Candidates are taken from 9 crystals of space group I4/mmm that contain fluorine and calculated one by one with MACE at the MACE-MPA-0+D3(BJ) level, until one has a volume per atom within 0.20 Å³ of 14.95 Å³.

Each candidate is listed with its known mean atomic mass.

| candidate | mean atomic mass (u) |
|---|---|
| PbF4 | 56.64 |
| SnF4 | 38.94 |
| NbCrF6 | 32.36 |
| Rb2MnF4 | 43.12 |
| K2MnF4 | 29.88 |
| Cs2CdF4 | 64.89 |
| Na2MnF4 | 25.27 |
| Cs2MnF4 | 56.68 |
| HgF | 109.79 |

For crystals of space group I4/mmm that contain fluorine, earlier results indicate that the volume per atom is mostly larger where the mean atomic mass is higher. Candidates are selected accordingly.

1. First calculated: Cs2CdF4, with a volume per atom of 21.70 Å³.
2. This is too high, so a crystal with a lower mean atomic mass is next: K2MnF4, with 29.88 u. It gives 17.08 Å³.
3. The result exceeds the target. The next choice, Na2MnF4, has a lower mean atomic mass of 25.27 u and gives 14.97 Å³.

This crystal is the one that was looked for.